The question is at which biaxial strain in the (001) plane the band gap of TiSi2O6 (C2) reaches 4.146 eV, within 0.004 eV. We answer it with PBE calculations in VASP. Only -1.5, -0.75, 0, +0.75 and +1.5 % are possible settings for a run here.

The first run, at 0 %, gives 4.123 eV.

This is below the target, and one run is not enough to know which way to move. At +0.75 % the result is 4.100 eV.

A straight line through the last two runs reaches the target at about −0.75 %. The nearest available setting is −0.75 %, and it gives 4.146 eV.

That is inside the tolerance. No further runs are needed.